Which of the silicon vacancies has the wanted defect formation energy?

This section looks for a crystal among 11 silicon vacancies whose defect formation energy is 11.58 eV, give or take 0.40 eV. Candidates are calculated one by one with MACE-MPA-0 in MACE 0.3.16. For reference, the following table lists the outward shift of the neighbours of each candidate, taken from earlier calculations.

<table>
<tr><th>candidate</th><th>crystal structure</th><th>defect</th><th>mean outward shift of neighbours (Å)</th></tr>
<tr><td>Si2GeSnO8</td><td>Cmm2</td><td>Si vacancy (site 1 of 2), cell of 23 atoms</td><td>0.100</td></tr>
<tr><td>TaW2MoSi8</td><td>P2/m</td><td>Si vacancy (next to 1 Mo, 5 Si, 2 Ta and 2 W), cell of 23 atoms</td><td>-0.018</td></tr>
<tr><td>NiPtSi2</td><td>Pm</td><td>Si vacancy (next to 2 Ni, 4 Pt and 4 Si), cell of 23 atoms</td><td>-0.045</td></tr>
<tr><td>Si13Ge3</td><td>Cm</td><td>Si vacancy (site 9 of 13), cell of 31 atoms</td><td>0.145</td></tr>
<tr><td>Ge2SiN4</td><td>P2_1/m</td><td>Si vacancy, cell of 27 atoms</td><td>0.009</td></tr>
<tr><td>ThRhSi3</td><td>I4mm</td><td>Si vacancy (5-fold site), cell of 24 atoms</td><td>-0.086</td></tr>
<tr><td>FeSi</td><td>P2_13</td><td>Si vacancy, cell of 31 atoms</td><td>-0.032</td></tr>
<tr><td>Si9Ge3N16</td><td>P1</td><td>Si vacancy (site 7 of 9), cell of 27 atoms</td><td>0.094</td></tr>
<tr><td>TaSiC2</td><td>P3m1</td><td>Si vacancy (site 3 of 3), cell of 35 atoms</td><td>0.414</td></tr>
<tr><td>Si3N4</td><td>P6_3/m</td><td>Si vacancy, cell of 41 atoms</td><td>0.113</td></tr>
<tr><td>Nb10Si6C</td><td>P-31m</td><td>Si vacancy, cell of 33 atoms</td><td>-0.006</td></tr>
</table>

Earlier results for silicon vacancies show that those with a larger outward shift of the neighbours mostly have a higher defect formation energy, which helps guide the choice here.

The search opens with the Si vacancy in FeSi, and its defect formation energy is 2.80 eV. With the result below the target, we try the Si vacancy in Si3N4, whose outward shift of the neighbours of 0.113 Å is larger. Its result is 11.42 eV. This crystal fits the target of 11.58 eV, which ends the search.